Looking through sheets that contain selenium for a wanted minimum direct gap

Candidates: 13 sheets that contain selenium. Wanted: a minimum direct gap of 2.48 eV, allowing 0.04 eV. Each is calculated in turn with HSE06+D3 in VASP 6.6.1. Earlier calculations already give the mean nearest-neighbour distance of every candidate. Listed below.

| candidate | form | mean nearest-neighbour distance (Å) |
|---|---|---|
| In2TeSe | single layer | 2.739 |
| Hf2TiSe4S2 | 2 layers | 2.546 |
| SbSe2 | 2 layers | 2.492 |
| Mo2SeS3 | 3 layers | 2.401 |
| HfSe2 | 4 layers | 2.661 |
| Mo4Se7S | single layer | 2.465 |
| Ga2Se5 | 2 layers | 2.416 |
| Mg2Al2Se5 | single layer | 2.452 |
| MgPSe3 | 2 layers | 2.295 |
| AlIn2Se3 | 2 layers | 2.492 |
| ZrSn3Se8 | single layer | 2.688 |
| Al2Se5 | 2 layers | 2.404 |
| BiSe2 | 2 layers | 2.557 |

Within sheets that contain selenium, earlier results suggest that a larger mean nearest-neighbour distance mostly means a smaller minimum direct gap. Candidates picked with that in mind. For BiSe2, taken first, the calculated minimum direct gap is 1.95 eV. That is below the target. Moved to a smaller mean nearest-neighbour distance with Ga2Se5, at 2.416 Å. Result: 2.46 eV. This is the crystal sought (target 2.48 eV). Search stopped after two runs.